Calculations with GFN1-xTB in tblite 0.8.0 are used to locate the share of P replaced by As at which the density of Al5InP6 (Cm) equals 3.2 g/cm³ to within 0.1 g/cm³. Runs are available only at 0, 33.3, 50 and 83.3 %.

The search starts at 83.3 %, where the value is 4.1 g/cm³. The starting run, at the edge of the range, returned a value above the target. This leaves settings on a single side. The run with 50 % follows and yields 3.5 g/cm³.

From the last two runs, a straight line places the target at roughly 33 %, so the nearest available setting, 33.3 %, is run next and gives 3.3 g/cm³. The search is complete after three runs, since this value is within the tolerance.